At which share of Se replaced by S does the density of CsK3Se6 (Cm) reach 2.630 g/cm³, within 0.060 g/cm³? We answer this with PBEsol calculations in GPAW. Only the settings 0, 16.7, 66.7, 83.3 and 100 % are available for runs.

The first run, at 83.3 %, gives 2.905 g/cm³. The value is too high. With a single point the direction is unclear, so we try 100 %, which gives 2.656 g/cm³. The result lies within the tolerance, and the search ends after two runs.